To find a band gap of 0.69 eV within 0.10 eV among 11 crystals of space group I-42d, we calculated the candidates one at a time with rev-vdW-DF2 in VASP 6.6.1. For the structures, we relied on a prior relaxation with r2SCAN. For each candidate, the mean atomic mass is already available:

```
candidate	mean atomic mass (u)
SiO2	20.03
SiS2	30.74
SiTe2	94.43
MgGeP2	39.72
InAgSe2	95.16
MgGeSb2	85.11
MgGeAs2	61.69
MgGeBi2	128.72
Ti2GaPt2Sb	112.90
TlCuTe2	130.78
AgGaS2	60.43
```

For crystals of space group I-42d, earlier results point to a rule: a higher mean atomic mass usually means a smaller band gap. That guides the choice of candidates.

A first calculation for SiS2 gives a band gap of 3.13 eV. Too high. We move to a higher mean atomic mass and try MgGeSb2 (85.11 u), which gives 0.24 eV. Since that is too low, we pick AgGaS2, whose mean atomic mass is lower at 60.43 u. Its result is 1.00 eV. From the last two results, a straight line suggests a mean atomic mass of roughly 70.50 u. We try MgGeAs2 (61.69 u), the nearest remaining, and get 0.68 eV. So this is the crystal we were looking for.